ScGaN2 (R-3m): adjusting biaxial strain in the (0001) plane to obtain a required mean nearest-neighbour distance

The mean nearest-neighbour distance of ScGaN2 (R-3m) is to be brought to 2.1983 Å, within 0.0010 Å, by adjusting the biaxial strain in the (0001) plane. All runs use PBE in VASP 6.6.1. Calculations are available only at the following settings: -1, -0.5, 0, +0.5 and +1 %.

Starting at 0 %, the value obtained is 2.1885 Å.

At this stage the result is too low. It is known that stretching a crystal usually moves its atoms apart. The search therefore moves to +0.5 %, where the value is 2.1948 Å.

A straight line through the last two runs reaches the target at about +0.78 %. The nearest available setting, +1 %, gives 2.2012 Å.

No available setting meets the tolerance. The target of 2.1983 Å lies between the results for +0.5 % and +1 %, which are neighbouring settings, yet neither result is close enough. The nearest is +1 %, with 2.2012 Å. Linear interpolation between the two results reaches the target at about +0.77 %.